**A search among crystals that contain niobium for a target formation energy**

The aim is to identify which of 11 crystals that contain niobium has a formation energy of -0.7159 eV/atom, to within 0.1000 eV/atom. The formation energy is calculated with SevenNet-l3i5 in SevenNet, one candidate at a time.

Earlier calculations provide the mean nearest-neighbour distance for every candidate. These values are collected below.

| candidate | structure | mean nearest-neighbour distance (Å) |
|---|---|---|
| YNbO4 | I-4m2 | 2.04 |
| ZrNbPb2O6 | R3m | 2.14 |
| ZrHf2NbO8 | Amm2 | 2.06 |
| NbMoSe4 | Cmmm | 2.56 |
| TaNb2In | P2/m | 2.82 |
| Nb6AlIn | Pm-3 | 2.64 |
| TaNb3Ge4Bi2Sb2 | I4mm | 2.79 |
| Hf7NbN8 | C2/m | 2.23 |
| Ti3Nb3Si2C4 | P3m1 | 2.25 |
| HfNb2V2N5 | I4mm | 2.10 |
| Ba2LaNbSe6 | C2/m | 2.77 |

Earlier results for crystals that contain niobium show that those with a larger mean nearest-neighbour distance mostly also have a higher formation energy. This tendency guides the choice of candidates here. As the first candidate, Hf7NbN8 is calculated, yielding a formation energy of -1.6994 eV/atom. The result is below the target, which points to a crystal with a larger mean nearest-neighbour distance. For NbMoSe4, with a mean nearest-neighbour distance of 2.56 Å, the value obtained is -0.3960 eV/atom. Since the result exceeds the target, the next candidate is chosen with a smaller mean nearest-neighbour distance. This is Ti3Nb3Si2C4, with a mean nearest-neighbour distance of 2.25 Å, and its calculation yields -0.7432 eV/atom. The result matches the target of -0.7159 eV/atom within the tolerance, so this crystal is identified as the one sought.